# A survey of crystals that contain nickel in search of a wanted maximum zone-centre phonon frequency without LO shift

Suppose we need a crystal with a maximum zone-centre phonon frequency without LO shift of 450.2 cm⁻¹, within 7.0 cm⁻¹, from a set of 12 crystals that contain nickel. Calculations with PBE in CP2K are done for one candidate after another.

For each candidate the mean nearest-neighbour distance is already known from earlier calculations. These values are collected below.

| candidate | mean nearest-neighbour distance (Å) |
|---|---|
| NiSi (CsCl type) | 2.46 |
| NiPtSi (half-Heusler) | 2.43 |
| NiPdSi4 (R-3m) | 2.39 |
| AlNi2Mo (Heusler) | 2.56 |
| NiW (P4/mmm) | 2.66 |
| Ta2Ni (antifluorite) | 2.57 |
| ZrNiGe (half-Heusler) | 2.56 |
| VNiSi (half-Heusler) | 2.37 |
| NiP2 (C2/c) | 2.21 |
| Al2NiRh (P4/mmm) | 2.54 |
| Al2Ni (P-3m1) | 2.48 |
| Ni2OsSi (Heusler) | 2.50 |

The choice is guided by a trend seen in earlier results for crystals that contain nickel: a larger mean nearest-neighbour distance mostly comes with a lower maximum zone-centre phonon frequency without LO shift. For NiPdSi4, the first candidate, the result is 334.7 cm⁻¹. The result is too low. Following the rule of thumb, we pick NiP2, which has a smaller mean nearest-neighbour distance of 2.21 Å, and obtain 451.3 cm⁻¹. This is the crystal that was sought, so the search ends here.